# Searching crystals of three elements for a chosen formation energy

Which of 11 crystals of three elements has a formation energy of -1.032 eV/atom, within 0.050 eV/atom? To answer this, we calculate the formation energy with LDA in SIESTA 5.4.2, one candidate at a time.

The table below lists the mean nearest-neighbour distance of each candidate, taken from earlier calculations.

```json
[
  {"candidate": "Zr2TiSe6 (R-3)", "mean nearest-neighbour distance (Å)": 2.59},
  {"candidate": "Co3Pt2Re3 (P-6m2)", "mean nearest-neighbour distance (Å)": 2.56},
  {"candidate": "Ni3Sn2Sb (P6/mmm)", "mean nearest-neighbour distance (Å)": 2.58},
  {"candidate": "W2Te3Se (C2/m)", "mean nearest-neighbour distance (Å)": 2.63},
  {"candidate": "BiSbTe3 (P2/m)", "mean nearest-neighbour distance (Å)": 3.05},
  {"candidate": "Sn5Se3S2 (R-3m)", "mean nearest-neighbour distance (Å)": 2.92},
  {"candidate": "Al3Ga4As7 (P1)", "mean nearest-neighbour distance (Å)": 2.45},
  {"candidate": "NaLi2S3 (Amm2)", "mean nearest-neighbour distance (Å)": 2.40},
  {"candidate": "AlGa3O6 (Cm)", "mean nearest-neighbour distance (Å)": 1.85},
  {"candidate": "CaMg14Zr (P-6m2)", "mean nearest-neighbour distance (Å)": 3.09},
  {"candidate": "TiTaAl2 (Cmmm)", "mean nearest-neighbour distance (Å)": 2.77}
]
```

Among crystals of three elements, earlier results show a general pattern: where the mean nearest-neighbour distance is larger, the formation energy is mostly higher as well. This helps guide the search.

For the first candidate, W2Te3Se, the formation energy is -0.115 eV/atom. This is too high, so a crystal with a smaller mean nearest-neighbour distance comes next: Al3Ga4As7, with 2.45 Å. It gives -0.400 eV/atom. This is above the target. A smaller mean nearest-neighbour distance should help. NaLi2S3 has a mean nearest-neighbour distance of 2.40 Å, and its result is -1.043 eV/atom. That is close enough to -1.032 eV/atom, and the search ends with this crystal.